Calculations with PBE in VASP are used to find the thickness of a film with (001) faces at which the work function of ZrSi (Cmcm) equals 3.564 eV to within 0.004 eV. No settings other than 5.7, 9.4, 13.2 and 17 Å can be run.

At 9.4 Å, the first calculation yields 3.574 eV. The result lies above the target. A second run at 13.2 Å is made to find the direction and yields 3.565 eV. The search ends here, since the result is close enough to the target. Total: two runs.